### Choice of the strain along [010] under uniaxial stress for a wanted effective hole mass in NbVO5 (Cc)

The task is set for NbVO5 (Cc). At which strain along [010] under uniaxial stress does its effective hole mass come to 2.51 mₑ, within 0.02 mₑ? Calculations with PBEsol in VASP are used to answer this. Available settings: 0, +1, +2 and +3 %. No other settings can be run.

First, 0 % is tried. It gives 2.68 mₑ. Too high a value was returned by the first run. That run had been made at an extreme setting. For this reason the remaining candidates all lie on one side, and +1 % is taken next. The result is 2.50 mₑ. The target of 2.51 mₑ is therefore reached within the tolerance. The search stops here.